The task: among 14 crystals that contain nitrogen, find a crystal with a minimum direct gap of 3.683 eV, within 0.200 eV. GPAW with GLLB-SC calculates one candidate after another. The crystal structures come from an earlier relaxation with PBE.

We start from the mean atomic mass of each candidate, which the table gives:

| candidate | structure | mean atomic mass (u) |
|---|---|---|
| ScAlN2 | R-3m | 25 |
| ScGaN2 | C2/m | 36 |
| SiGeN2O | Cm | 29 |
| NaNO3 | R32 | 17 |
| NbN | I4_1md | 53 |
| YAlN2 | I4_1/amd | 36 |
| ScAl2Ga3N6 | P31m | 33 |
| GeSn2N4 | P2_1/m | 52 |
| Sc2InN3 | C2/m | 41 |
| AlGa2N3 | Imm2 | 35 |
| SiC5N8 | I-4 | 14 |
| ScGa2InN4 | Pm | 44 |
| Ge2SnN4 | Imma | 46 |
| Ca3Al2N4 | C2/c | 26 |

Earlier results for crystals that contain nitrogen show that those with a higher mean atomic mass mostly have a smaller minimum direct gap, and this guides the choice of the next candidate.

For Ge2SnN4, the first candidate, the calculated minimum direct gap is 1.239 eV.

The result lies below the target. We therefore turn to Ca3Al2N4, whose mean atomic mass of 26 u is lower, and obtain 5.082 eV.

A linear estimate from the last two results points to a mean atomic mass near 33 u. The closest remaining candidate is ScAl2Ga3N6 (33 u), which yields 4.182 eV.

A higher mean atomic mass should bring the value down, so we try ScGaN2 (36 u) and find 2.807 eV.

A linear estimate gives a mean atomic mass of about 34 u. AlGa2N3 comes nearest among the remaining candidates, with 35 u, and its result is 3.747 eV.

The crystal thus fulfils the condition, and the search ends after five runs.